The question is which of 8 crystals that contain magnesium has a band gap of 1.6 eV, within 0.1 eV. The band gap is calculated for one candidate at a time with r2SCAN in VASP. Structural relaxation was done beforehand with rVV10. For all candidates the mean atomic mass is known in advance:

```
candidate,structure,mean atomic mass (u)
MgGe3O4,Amm2,38
MgCd3Sn2Se6,P4mm,89
MgCd3Sn2S6,P4mm,66
MgCl2,CdI2 type,32
MgGeSn2O4,Pm,50
MgSn3O4,Amm2,56
MgGe2SnO4,Amm2,44
MgCdS2,P-6m2,50
```

The choice is guided by earlier results for crystals that contain magnesium. In these, crystals with a higher mean atomic mass mostly have a smaller band gap.

MgCdS2 is calculated first and gives 1.4 eV. Below target. The next choice is MgGe2SnO4, with a lower mean atomic mass of 44 u, giving 1.6 eV. With this, the crystal that meets the target of 1.6 eV is found, and the search ends.